Which of 14 crystals of two elements has an effective hole mass of 4.2 mₑ, within 0.1 mₑ? We calculated the effective hole mass for one candidate at a time with PBE in CP2K 2026.2.

The band gap of each candidate is already known from earlier calculations:

```
candidate    structure  band gap (eV)
Si5Ge3            Amm2            0.4
InI          CsCl type            1.1
SiGe              Pmm2            0.4
CuBr       zinc blende            0.4
SiGe            P2_1/m            0.5
Si11Ge              C2            0.6
TiO2          fluorite            1.1
Si11Ge              Cm            0.7
WSe3            P4/ncc            0.6
Al2O3             C2/m            4.4
MgO           P4_2/mnm            3.0
Cs3Sb            Fm-3m            0.6
CdSe       zinc blende            0.5
Rb2S3           Cmc2_1            1.2
```

Going by earlier results for crystals of two elements, candidates with a larger band gap should mostly have a larger effective hole mass, so the choice is made on that basis.

1. Starting with Cs3Sb, we obtain 0.8 mₑ.
2. Since the value falls short, we chose MgO, with a larger band gap of 3.0 eV, and obtained 2.2 mₑ.
3. Too low. A larger band gap should help, so Al2O3 (4.4 eV) comes next, giving 4.3 mₑ.

This meets the target of 4.2 mₑ, so it is the crystal in question.